Among 15 crystals that contain magnesium, we look for one whose bulk modulus is 30.61 GPa, to within 3.00 GPa. Each candidate is calculated separately with MACE-MPA-0, using MACE. From earlier calculations, the formation energy of each candidate is already known. The values are listed below.

| candidate | formation energy (eV/atom) |
|---|---|
| MgCdSeS (P3m1) | -0.98 |
| Li3Mg2 (C2/m) | -0.04 |
| Mg3CdO4 (Amm2) | -2.31 |
| MgPbTeSe (R3m) | -0.74 |
| Mg2Zn3CdTe2Se4 (Cm) | -0.79 |
| Na4Mg2SeS3 (Fmm2) | -1.12 |
| MgCd3Se2S2 (Cmm2) | -0.81 |
| MgScPtSi (P6_3mc) | -0.76 |
| Ca2Mg4Bi3As (Cm) | -0.62 |
| Mg2Cd2SO3 (P4/mmm) | -1.49 |
| Mg6ZnS7 (I-4m2) | -1.33 |
| MgAg2SiS4 (Aem2) | -0.65 |
| LiMg3Au2 (P-3m1) | -0.53 |
| MgTeO (R3) | -1.36 |
| Ca4Mg7Zn (Amm2) | -0.13 |

Earlier results for crystals that contain magnesium show that those with a higher formation energy mostly have a lower bulk modulus. We use this to guide the choice of candidates.

We begin with Mg2Zn3CdTe2Se4, which gives 44.49 GPa.

We are above the target, and a crystal with a higher formation energy comes next: LiMg3Au2, at -0.53 eV/atom. Its result is 56.61 GPa.

Against our rule of thumb, LiMg3Au2 takes us away from the target. Other factors besides the formation energy must matter, and we proceed with the search. Since the value is too high, the next candidate should have a higher formation energy. We take Li3Mg2, with -0.04 eV/atom, which gives 24.19 GPa.

From a linear estimate based on the last two runs, the target should lie at a formation energy near -0.14 eV/atom. The closest candidate left is Ca4Mg7Zn, with -0.13 eV/atom. Its result is 31.20 GPa.

The result lies within the tolerance, which makes this the crystal sought. No further candidates need to be checked.